## Reaching a target band gap in MoSe2 (single layer) by varying the biaxial strain in its plane

Goal: a band gap of 1.15 eV for MoSe2 (single layer), within 0.01 eV, by choosing the biaxial strain in its plane. Method: GFN1-xTB, run in tblite 0.8.0. Only the settings -1, -0.5, 0, +0.5 and +1 % are open to us.

The search starts at 0 %, which gives 1.30 eV. The value lies above the target. One point does not fix the direction. So we try +0.5 % next, which gives 1.23 eV.

Fitting a straight line to the last two runs gives about +1.07 %. So the next run is at +1 %. It gives 1.15 eV. The target is reached at +1 %, with 1.15 eV. This took three runs.